### Band gap across crystals of space group Imm2: locating a match

Task: among 10 crystals of space group Imm2, find one with a band gap of 1.03 eV, within 0.08 eV. The band gap is calculated one candidate at a time with PBE in GPAW 26.7.0. Before these calculations, all structures had been relaxed with PBEsol.

Each candidate comes with a known mean atomic mass, as follows:

```
candidate  mean atomic mass (u)
Au2SnSe3                  124.9
AlIn2Sb3                  103.7
AlIn2AsP2                  65.6
Si3Ge2Sn                   58.0
In5As2P3                   81.7
TaNbSb2                   129.3
Al2Ga3As5                  63.8
AlGaInSb3                  96.1
Mg3TeSeS                   51.9
CaSi6N8                    21.4
```

Among crystals of space group Imm2, those with a higher mean atomic mass mostly have a smaller band gap, according to earlier results. The choice follows that.

1. The first candidate is AlGaInSb3. Its band gap comes out as 0.28 eV.
2. Below target, so AlIn2AsP2 is chosen for its lower mean atomic mass of 65.6 u. It yields 1.07 eV.

AlIn2AsP2 meets the target with 1.07 eV, after two runs.